# The defect formation energy of gallium vacancies compared with a target value

A crystal with a defect formation energy of 2.466 eV, to within 0.200 eV, is to be found among 8 gallium vacancies. Each candidate is calculated in turn with MACE-MPA-0+D3(BJ) in MACE.

Values of the maximum shift of a host atom from earlier calculations are given below for all candidates.

```
candidate,crystal structure,defect,max. shift of a host atom (Å)
GaIn3As3P,R3m,"Ga vacancy, cell of 31 atoms",0.6
Ga2CuAgSe4,I-4,"Ga vacancy (site 2 of 2), cell of 31 atoms",0.3
Ga5As4P,R3m,"Ga vacancy (site 4 of 5), cell of 29 atoms",0.3
Al3Ga4As7,C2,"Ga vacancy (site 1 of 2), cell of 27 atoms",0.3
AlGa3O6,R3,"Ga vacancy (site 2 of 3), cell of 39 atoms",0.2
AlGa2N3,P3m1,"Ga vacancy (site 3 of 4), cell of 35 atoms",0.3
Al2Ga3InN6,P3m1,"Ga vacancy (site 2 of 3), cell of 35 atoms",0.3
AlGa5P6,P3m1,"Ga vacancy (site 1 of 5), cell of 47 atoms",0.2
```

For gallium vacancies, earlier results indicate that the defect formation energy mostly falls as the maximum shift of a host atom rises. Candidates were therefore chosen on this basis. For the first candidate, the Ga vacancy in AlGa5P6, a value of 3.165 eV is found. A crystal with a larger maximum shift of a host atom is required, as the last value is too high. The Ga vacancy in Ga2CuAgSe4, whose maximum shift of a host atom is 0.3 Å, yields 2.529 eV. The target 2.466 eV is thereby met, so this crystal was taken as the one looked for.